Search over biaxial strain in the (001) plane for a chosen density of CoRu5Sn6 (C2/m)

The target is a density of 9.159 g/cm³ for CoRu5Sn6 (C2/m), with a tolerance of 0.020 g/cm³. The setting varied is the biaxial strain in the (001) plane. Each run uses PBEsol in the unnamed code. Calculations are available only at -2.4, -1.2, 0, +1.2 and +2.4 %.

At 0 %, the first run gives 9.341 g/cm³.

A result that is too high calls for a change of setting. The change is chosen because stretching a crystal usually lowers its density. +1.2 % is taken next. It yields 9.257 g/cm³.

A linear estimate from the last two runs puts the target near +2.6 %. The closest setting that can be used is +2.4 %. The run there gives 9.167 g/cm³.

This is within the tolerance. The search ends here.